### Finding a crystal with a wanted formation energy among crystals of space group Pmm2

This search goes through 14 crystals of space group Pmm2 looking for a formation energy of -1.908 eV/atom within 0.100 eV/atom. The formation energy of each candidate comes from a separate SevenNet-0 calculation in SevenNet 0.13.0. Each candidate's mean nearest-neighbour distance is known from previous calculations and is listed below.

\begin{tabular}{lr}
\hline
candidate & mean nearest-neighbour distance (Å) \\
\hline
Pd7PtSi4 & 2.49 \\
Co3Ir & 2.50 \\
AgPtMo2 & 2.69 \\
SrCaHf2O6 & 2.14 \\
MgZnHg2Te4 & 2.77 \\
ZrSnPb2O6 & 2.15 \\
GaAg6Bi & 2.91 \\
RhRu11 & 2.61 \\
CrFeAuPt & 2.54 \\
Ta2S5 & 2.34 \\
NaLaZr2O6 & 2.15 \\
TiNbCo2 & 2.55 \\
MgZn2S3 & 2.38 \\
Co7PtSi4 & 2.32 \\
\hline
\end{tabular}

Earlier results for crystals of space group Pmm2 show that those with a larger mean nearest-neighbour distance mostly have a higher formation energy. This guides which candidate to try next.

1. For RhRu11, the first candidate, we get 0.005 eV/atom.
2. Too high, so we pick a candidate with a smaller mean nearest-neighbour distance. ZrSnPb2O6 has 2.15 Å and gives -1.943 eV/atom.

The result lies within the tolerance, which makes this crystal the answer.